Finding the biaxial strain in the (0001) plane that gives a target mean nearest-neighbour distance for SiC (P6_3mc)

Question: at what biaxial strain in the (0001) plane does the mean nearest-neighbour distance of SiC (P6_3mc) reach 1.8942 Å, within 0.0004 Å? I answered this with PBEsol calculations in the unnamed code. Only 0, +1, +2 and +3 % can be run, and nothing in between.

At 0 % the result is 1.8855 Å. The value so far is too low. Since stretching a crystal usually moves its atoms apart, the next setting to try is +2 %, which gives 1.8929 Å.

Not far enough yet, so further along at +3 %. Result: 1.8941 Å. That is within the tolerance of the target, so the search stops here after three runs.